This search seeks the biaxial strain in the (001) plane for which the band gap of TaCrO4 (Cmmm) equals 0.646 eV within 0.007 eV. All runs are r2SCAN calculations in VASP 6.6.1. The geometries used here come from an earlier relaxation with PBE. Only the settings -3, -2, -1 and 0 % are available for calculation.

Starting at 0 %, the result is 0.555 eV. At the starting setting, which lies at one end of the range, the value came out too low. All remaining candidates lie on one side of this setting. Of these, -1 % was run next. Its result is 0.601 eV.

From a straight line through the last two results, the target lies at about -2.0 %. The next run is at -2 % and gives 0.642 eV. This is within the tolerance. The search is complete.